There are 10 crystals of space group P6_3mc that contain tellurium to choose from. We want one with a lattice parameter a of 4.341 Å, give or take 0.040 Å. We calculate one candidate at a time with PET-OMat-S+D3(BJ) in UPET. The table below gives the known mean atomic mass of every candidate.

```
candidate  mean atomic mass (u)
MoTeSe                   100.84
Ga2TeSe                   86.50
GaTe                      98.66
ZnTe                      96.49
WTeSe                    130.14
BiTeI                    154.49
HgTe                     164.09
MoTeS                     85.20
BiTeCl                   124.01
ZnPbTe2                  131.94
```

Earlier results for crystals of space group P6_3mc that contain tellurium show a trend. Those with a higher mean atomic mass mostly have a larger lattice parameter a. I used this to choose the next candidate.

The first candidate is MoTeS. Its lattice parameter a comes out as 3.323 Å. Since the result is too low, we look for a higher mean atomic mass. BiTeI has 154.49 u. Its result is 4.346 Å. This result is within the tolerance, so the search is over. This is the crystal we wanted.